At which strain along [0001] under uniaxial stress does the band gap of InAlN2 (R3m) reach 0.427 eV, within 0.010 eV? To answer this I ran calculations with revTPSS in VASP. The calculations can only be carried out at -1.6, -0.8, 0, +0.8 and +1.6 %, so the answer is limited to these settings.

The calculation at 0 %, the first of the series, gave 0.346 eV. The result is too low, but a single run cannot indicate the direction. A second run at -0.8 % gave 0.403 eV.

Since the last step helped but did not go far enough, I continued to -1.6 %, which gave 0.456 eV. The target of 0.427 eV falls between the results for the neighbouring settings -1.6 % and -0.8 %. Since neither result is within the tolerance, no setting qualifies. The best available is -0.8 %, with 0.403 eV, and a linear estimate between the two results gives about -1.16 %.

The following table summarises each run in turn, from first to last.

```
strain (%)  band gap (eV)
0                   0.346
-0.8                0.403
-1.6                0.456
```